**Locating the biaxial strain in the (0001) plane at which TaNb2N3 (P-6m2) reaches the wanted density**

Goal: find the biaxial strain in the (0001) plane at which the density of TaNb2N3 (P-6m2) reaches 10.519 g/cm³, within 0.020 g/cm³. We run LDA calculations in SIESTA. We can run the calculations only at 0, +0.75, +1.5 and +2.25 %.

We start at +2.25 % and get 10.399 g/cm³. We know that stretching a crystal usually lowers its density. With the value too low, the next setting is +0.75 %, and it returns 10.659 g/cm³. Drawing a straight line through the last two points puts the target near +1.56 %. At +1.5 %, the nearest option, we obtain 10.528 g/cm³. That is within the tolerance. The search takes three runs in total.